Problem: at which biaxial strain in the (001) plane does the density of MgZnF4 (P-42_1m) reach 3.81 g/cm³, within 0.01 g/cm³? Calculations with PBE in VASP 6.6.1 answer this. The setting must be one of 0, +1, +2 and +3 %, as no other runs are possible.

Starting at +3 %, the result is 3.75 g/cm³.

The value so far is too low. Since stretching a crystal usually lowers its density, the next setting is +1 %, which gives 3.85 g/cm³.

Drawing a straight line through the last two results puts the target at about +1.8 %, so +2 % is run next and gives 3.80 g/cm³.

The search therefore ends here, after three runs, with a result close enough to 3.81 g/cm³.